The task: find the biaxial strain in the (010) plane at which KScSn2O6 (Pmm2) has a volume per atom of 14.026 Å³, within 0.030 Å³. We calculate with PET-OMat-S in UPET 0.3.1. Here the calculation accepts only a few settings, namely -1.5, -0.75, 0, +0.75 and +1.5 %.

A first calculation at -1.5 % gives 13.746 Å³.

The value so far is too low. Since stretching a crystal usually gives it more volume, we move to -0.75 %, which gives 13.893 Å³.

A straight line through the last two runs reaches the target at about -0.07 %. The nearest available setting is 0 %, which gives 14.042 Å³.

That value lies close enough to the target, 14.026 Å³, and we stop after three runs.